Target: a formation energy of -3.2154 eV/atom, within 0.0500 eV/atom, among 9 crystals of space group Pmmm that contain fluorine. Candidates are computed in turn with PBE in GPAW 26.7.0.

Each candidate's volume per atom, taken from earlier calculations:

| candidate | volume per atom (Å³) |
|---|---|
| HfSn3F10 | 14.1 |
| Mg3ZnF8 | 11.6 |
| CsCdIF2 | 27.7 |
| MoSnO4F2 | 15.4 |
| HfGe3F10 | 12.5 |
| CsPbIF2 | 32.3 |
| Sr3HfF10 | 13.9 |
| Mg3HgF8 | 13.1 |
| KAlAgF5 | 15.8 |

For crystals of space group Pmmm that contain fluorine, earlier results suggest that the formation energy is mostly higher where the volume per atom is larger, so the choice follows the volume per atom.

1. First up is HfGe3F10, at -2.4012 eV/atom.
2. To come down, the next choice is Mg3ZnF8, whose volume per atom of 11.6 Å³ is smaller. It gives -3.2064 eV/atom.

This crystal is the one the search was looking for.